This section finds the strain along [001] under uniaxial stress at which the minimum direct gap of LaLuO3 (Pnma) comes to 4.35 eV, within 0.01 eV, using calculations with PBEsol in CP2K 2026.2. Calculations are available only at 0, +1, +2 and +3 %.

The search begins at 0 %, which gives 4.49 eV.
At the first setting, which lies at the edge of the range, the value was too high. The search continues on the only side left, with +1 %, and the result is 4.43 eV.
Drawing a straight line through the last two results puts the target near +2.3 %. The run is made at +2 %, the nearest available setting, and gives 4.35 eV.
The result is within the tolerance, and with that the search is complete after three runs.